We want the share of Se replaced by Te at which ZrTiSe4 (single layer) has a work function of 4.87 eV, with a tolerance of 0.02 eV. Each run is a PBE calculation in VASP. Runs can be done at 0, 25, 50, 75 and 100 %, and at no other setting.

Starting at 75 %, the calculation gives 4.92 eV. This is too high. One run does not show which direction to go, so a second run is made at 100 %. It gives 4.88 eV. The target is reached at 100 %, where the result is 4.88 eV. This required two runs.